Among 13 crystals that contain silicon, which has a mean nearest-neighbour distance of 2.536 Å, within 0.030 Å? To find out, we calculated the mean nearest-neighbour distance of one candidate at a time with r2SCAN in VASP 6.6.1. We list below the mean atomic mass of all candidates, which is known beforehand.

| candidate | mean atomic mass (u) |
|---|---|
| TiMoSi2Ge2 (C2) | 57.5 |
| Zr2Ru3MoSi3 (Amm2) | 74.0 |
| Y2Re4SiGeC2 (Amm2) | 104.7 |
| Y12SiO20 (I23) | 42.9 |
| Zr3SiO8 (P2/m) | 35.8 |
| Si3GeSn3Pb2C3 (Cm) | 80.3 |
| NbWSi2Ge2 (Amm2) | 79.7 |
| ZnIn2SiO6 (P-6m2) | 41.9 |
| SiS2 (C2) | 30.7 |
| HfSiGeO6 (P2) | 41.7 |
| ZrCoRuSi2 (I-4m2) | 61.5 |
| Si10GeSn (Cm) | 39.3 |
| Si2GeC (Cm) | 35.2 |

The choice is guided by earlier results for crystals that contain silicon: those with a higher mean atomic mass mostly also have a larger mean nearest-neighbour distance.

The search begins with SiS2. Its mean nearest-neighbour distance is 2.130 Å.

Too low a value calls for a higher mean atomic mass. The next candidate is ZrCoRuSi2, at 61.5 u, and it gives 2.431 Å.

A linear estimate from the last two results places the target near a mean atomic mass of 72.2 u. The closest remaining candidate is Zr2Ru3MoSi3, at 74.0 u, which gives 2.528 Å.

The search is complete: this is the crystal being looked for.